The aim is to find the biaxial strain in the (100) plane at which the strain normal to the plane of FeSeS (Pmn2_1) reaches -1.26 %, within 0.10 %. Calculations with PBEsol in GPAW 26.7.0 are used to answer this. The choice is limited to -2.4, -1.2, +1.2 and +2.4 %, because runs were possible only at these settings.

The first run, at -2.4 %, gives 1.42 %. Up to this point the value was too high. It is known that a crystal that is stretched in a plane usually gets thinner across it, so the search moved to -1.2 % and obtained 0.69 %.

A straight line through the last two runs reaches the target at about +2.0 %. The nearest available setting is +2.4 %, which gives -1.31 %. The result lies close enough to -1.26 % to count as a match, and the search stopped here.